Searching crystals that contain fluorine for a target band gap

Among 10 crystals that contain fluorine, we look for one with a band gap of 8.2 eV within 0.3 eV, calculating the band gap with MS2 in GPAW for one candidate at a time. We use crystal structures that were relaxed beforehand with r2SCAN.

We start from the known mean atomic mass of the candidates, listed below.

\begin{tabular}{lrr}
\hline
candidate & structure & mean atomic mass (u) \\
\hline
Cs2ZrZn3F12 & R-3m & 43.40 \\
RbFeF3 & cubic perovskite & 39.66 \\
CsRbAg2F6 & I422 & 54.81 \\
Na3ScCl4F2 & I4/mmm & 29.37 \\
K2SnPbF6 & P4/mmm & 51.81 \\
AlF3 & ReO3 type & 20.99 \\
KCdF3 & cubic perovskite & 41.70 \\
YF3 & ReO3 type & 36.48 \\
K2PtF4 & P4/mmm & 49.90 \\
LiZnF3 & Pnma & 25.86 \\
\hline
\end{tabular}

Among crystals that contain fluorine, a higher mean atomic mass mostly goes with a smaller band gap, according to earlier results. The search uses this to pick the next candidate.

The first candidate is Cs2ZrZn3F12, and its band gap comes out as 4.0 eV. We continue with LiZnF3, whose mean atomic mass is lower at 25.86 u, because the last result is too low. This yields 4.2 eV. This is too low, so we turn to a crystal with a lower mean atomic mass: AlF3, with 20.99 u, which gives 8.3 eV. With this value within the tolerance, the search has found its crystal after three runs.